Which of 12 films with (110) faces has an electron affinity of 4.0 eV, within 0.1 eV? The electron affinity was calculated with PBE in GPAW 26.7.0, one candidate at a time. The table lists the band gap of the candidates, as obtained in earlier calculations.

```
candidate        crystal structure                    film  band gap (eV)
GaP(110)               zinc blende                   7.8 Å            1.4
Al2SbP(110)                      –  8 Å, Sb at the surface            0.2
RbKIBr(110)                 P4/mmm                   7.1 Å            4.1
PtSnSe4(110)                  Imma                   8.2 Å            0.3
NaFeF3(110)                   Cmcm                  12.1 Å            0.3
MgO(110)                 rock salt                  15.0 Å            2.1
AlSb(110)              zinc blende                  15.4 Å            0.6
ScPO4(110)                I4_1/amd                   9.4 Å            4.1
FeSbO4(110)                 I4_1md                   9.4 Å            0.2
SnPb3Te3Se(110)             P4/mmm                  16.1 Å            0.2
BAs(110)               zinc blende                  11.9 Å            0.2
SiS2(110)                        –  10 Å, S at the surface            2.4
```

For films with (110) faces, previous calculations suggest a simple rule: where the band gap is larger, the electron affinity is mostly smaller. The next candidate is picked accordingly. The search begins with RbKIBr(110), which gives 1.7 eV. Below the target, so the search turns to a smaller band gap. For AlSb(110), with a band gap of 0.6 eV, the result is 4.2 eV. Since the value is too high, the next candidate should have a larger band gap. That is GaP(110), at 1.4 eV, and it yields 4.0 eV. So this is the crystal we were after, and no further candidates need checking.